Goal: a lattice parameter a of 5.4776 Å for GaP (zinc blende), within 0.0100 Å, by choosing the share of P replaced by As. Method: WC, run in GPAW 26.7.0. Only the settings 0, 25, 50, 75 and 100 % are open to us.

The search starts at 75 %, which gives 5.6357 Å. We are above the target. To learn the direction, a second run is needed. At 100 % it gives 5.6887 Å. Fitting a straight line to the last two runs gives about 0 %. So the next run is at 0 %. It gives 5.4819 Å. That result is close enough to the target of 5.4776 Å. The search stops here.